Among 12 films with (11-20) faces, we look for one whose surface energy lies within 0.10 J/m² of 2.53 J/m². The calculations use UPET at the PET-OMAD-S level, one candidate at a time. Earlier calculations give the following values of mean nearest-neighbour distance for the candidates.

| candidate | crystal structure | film | mean nearest-neighbour distance (Å) |
|---|---|---|---|
| Sn2TeSe(11-20) | R-3m | 4.3 Å | 2.7982 |
| VN(11-20) | WC type | 8.2 Å | 1.9713 |
| GaIn4As5(11-20) | R3m | 4.2 Å | 2.5442 |
| Cd5SeS4(11-20) | R3m | 8.3 Å | 2.4821 |
| LuYO3(11-20) | P-3m1 | 5.4 Å | 2.1528 |
| Zr3HfN4(11-20) | P-6m2 | 4.7 Å | 2.0913 |
| Zr2CN(11-20) | R-3m | 4.9 Å | 2.2279 |
| YScAlN3(11-20) | P3m1 | 6.4 Å | 2.0062 |
| Nb2AlC(11-20) | P6_3/mmc | 4.6 Å | 2.2545 |
| ZnCuSe2(11-20) | R3m | 7.8 Å | 2.3299 |
| MoP(11-20) | WC type | 8.0 Å | 2.4008 |
| Pb2TeS(11-20) | R-3m | 4.4 Å | 2.7863 |

In earlier results for films with (11-20) faces, crystals whose mean nearest-neighbour distance is larger mostly have a surface energy that is lower. This trend steers the search.

The calculation for ZnCuSe2(11-20), the first candidate, yields a surface energy of 0.44 J/m². Too low. The next choice is VN(11-20), whose mean nearest-neighbour distance of 1.9713 Å is smaller, and it yields 3.39 J/m². Linear estimate for the mean nearest-neighbour distance at the target: about 2.0758 Å. Nearest remaining candidate: Zr3HfN4(11-20), at 2.0913 Å, giving 2.55 J/m². With this result inside the tolerance, the crystal sought has been found.